At which biaxial strain in its plane does the ionisation energy of InS (single layer) reach 6.317 eV, within 0.020 eV? Calculations with PBEsol in GPAW answer this. We can run at 0, +1.5, +3 and +6 % and at no other setting.

A first calculation at +3 % yields 6.228 eV. The value is too low. With only one point, the direction is unclear, so we try +1.5 %, which gives 6.321 eV. The result is within tolerance, which ends the search after two runs.